Finding a target electronic permittivity among crystals that contain tin

The task is to find a crystal with an electronic permittivity of 4.381, within 0.200. There are 14 crystals that contain tin to choose from. We calculate them one by one with PBE in VASP. The band gap of every candidate is known from earlier calculations. Here they are.

| candidate | band gap (eV) |
|---|---|
| GeSnN2 (R3m) | 0.81 |
| ZrHfSn2O6 (P4/mmm) | 1.79 |
| Sr2TiSnO6 (Fm-3m) | 3.04 |
| Ca2TiSnO6 (Pmm2) | 2.61 |
| TiSn3O8 (Immm) | 1.68 |
| Hf2SiSnO8 (Cmm2) | 2.73 |
| CsKSnCl6 (F-43m) | 2.55 |
| HfSnO4 (F-43m) | 3.67 |
| ZrSnO4 (I4_1/amd) | 2.52 |
| Zr2TiSnO8 (I-4m2) | 3.34 |
| ScTaSn2O6 (Pmm2) | 1.65 |
| BaSnP2O8 (C2/m) | 3.67 |
| HfTiSn2O6 (Pmm2) | 1.59 |
| Ba4SnPbO8 (P2/m) | 1.35 |

Earlier results hold a useful hint for crystals that contain tin. Those with a larger band gap tend to have a lower electronic permittivity. So the band gap guides the search.

Our first choice is ScTaSn2O6. The calculated electronic permittivity is 6.120. The value is above the target. Next comes Ca2TiSnO6, whose band gap is larger at 2.61 eV. The result is 4.557. It is within the tolerance, so the search ends with this crystal.